This search looks among 10 crystals of space group Cm that contain phosphorus for one with a maximum zone-centre phonon frequency without LO shift of 307.3 cm⁻¹, within 20.0 cm⁻¹. Candidates are calculated one by one with PET-MAD-S 1.6 in UPET 0.3.1.

Earlier calculations report the bulk modulus for all candidates. The values are collected in the following table.

```
candidate   bulk modulus (GPa)
Ta2Nb4AsP5              167.09
Al3Ga3P2N4              147.59
GaB3P4                  138.74
Al5As4P                  69.97
Al6Sb3As2P               59.55
In4BiSbP2                48.43
TaNb5P6                 169.25
AlIn5As2P4               63.54
Al2AsP                   72.98
Ga3SbAsP                 62.01
```

For crystals of space group Cm that contain phosphorus, earlier results link the bulk modulus and the maximum zone-centre phonon frequency without LO shift. A higher bulk modulus mostly means a higher maximum zone-centre phonon frequency without LO shift. The choice of candidates follows this rule.

First, GaB3P4 is calculated. The result is 762.5 cm⁻¹.

The result is above the target. The next choice is In4BiSbP2, with a lower bulk modulus of 48.43 GPa. It gives 300.6 cm⁻¹.

This crystal meets the target. The search took two runs.